# Screening crystals that contain copper for a given elastic constant C12

This section describes how I searched 16 crystals that contain copper for an elastic constant C12 of 25.4 GPa (within 5.0 GPa), computing the elastic constant C12 for each candidate in turn with PET-OMAD-S in UPET.

Each candidate's formation energy was already available from earlier calculations. I list them here.

| candidate | formation energy (eV/atom) |
|---|---|
| CuS2 (Pa-3) | -0.20 |
| Hf3Cu4As2 (P-62m) | -0.52 |
| Ti2CuAu (P4mm) | -0.33 |
| ZrTaCu2 (P-6m2) | 0.23 |
| CdCu4S5 (R3m) | -0.25 |
| Cu2HgI4 (I-42m) | -0.35 |
| InCuAu2Bi (P3m1) | -0.01 |
| CuPt (WC type) | -0.14 |
| Li6GaCu (P-6m2) | -0.07 |
| BaGaCuP2 (I-4m2) | -0.62 |
| GaIn4CuS8 (F-43m) | -0.58 |
| CuAgSn (I4mm) | 0.07 |
| YCuAs2 (P4/nmm) | -0.87 |
| LiIn2CuS4 (I-4) | -0.73 |
| LiLuCu2 (Heusler) | -0.03 |
| CuSbN2 (I-42d) | 0.49 |

Among crystals that contain copper, a higher formation energy has mostly gone with a higher elastic constant C12 in earlier results, and I chose candidates accordingly.

For the first candidate, CuS2, the calculation gives 79.7 GPa.

Because this is too high, I picked BaGaCuP2 next, with a lower formation energy (-0.62 eV/atom). The calculation yields 28.6 GPa.

That is within the tolerance of the target, and I stopped the search at this crystal.